### Searching hafnium-doped crystals that contain oxygen for a target change in volume per atom

Among 9 hafnium-doped crystals that contain oxygen, we want the one whose change in volume per atom lies within 0.1 % of 1.0 %. We calculate the change in volume per atom for one candidate at a time with PBEsol, using Quantum ESPRESSO 7.5. The table below lists the distance to the site's neighbours of each candidate, taken from earlier calculations.

```
candidate  crystal structure                      defect  mean distance to neighbours (Å)
TiO2                I4_1/amd  Hf-doped, cell of 30 atoms                            2.047
KNbO3                    R3m  Hf-doped, cell of 35 atoms                            2.073
K2NbSbO6              P4/mmm  Hf-doped, cell of 40 atoms                            2.062
ZrSiO4                I4_1/a  Hf-doped, cell of 24 atoms                            2.187
La2TiZnO6                R-3  Hf-doped, cell of 30 atoms                            2.072
PbTiO3                  P4mm  Hf-doped, cell of 30 atoms                            2.039
VMnCuO4                 Cmcm  Hf-doped, cell of 28 atoms                            1.956
TiVAl2O6                 R-3  Hf-doped, cell of 40 atoms                            2.067
Na2TaNbO6                 R3  Hf-doped, cell of 40 atoms                            2.073
```

Among hafnium-doped crystals that contain oxygen, a larger distance to the site's neighbours has mostly gone with a smaller change in volume per atom in earlier results, and this guides which candidate to try next.

The calculation for Hf-doped TiO2, our first candidate, returns 2.3 %. Since the value is too high, the next choice is Hf-doped ZrSiO4, whose distance to the site's neighbours of 2.187 Å is larger. It yields -0.3 %. To bring the value up toward the target, we try a smaller distance to the site's neighbours. Hf-doped Na2TaNbO6, at 2.073 Å, gives 1.0 %. That result is within the tolerance, so this crystal is the one sought.